The task is to find the strain along [010] under uniaxial stress at which the density of BaZrHfPbO6 (Pmmm) reaches 8.323 g/cm³, within 0.007 g/cm³. Each run is a PBEsol calculation in the unnamed code. Only the settings -2, -1, 0, +1 and +2 % are supported for runs.

A first calculation at -1 % gives 8.288 g/cm³. -2 % is chosen next because the value is too low and stretching a crystal usually lowers its density. The calculation returns 8.324 g/cm³. That lies within the tolerance, which ends the search.